The strain normal to the plane of AlCoCuAg (I-4m2) is to be brought to -3.152 %, within 0.300 %, by choosing the biaxial strain in the (001) plane. The calculations use VASP 6.6.1 with PBEsol. Calculations can be done at -2, -1, +1 and +2 % and at no other setting.

The first value, obtained at -2 %, is 2.680 %.

It is known that a crystal that is stretched in a plane usually gets thinner across it. With the current value too high, the search continues at -1 %, which yields 1.360 %.

A straight line through the two latest results crosses the target near +2.4 %. The closest available setting is +2 %, and it yields -3.050 %.

This agrees with -3.152 % to within the tolerance, and the search is complete.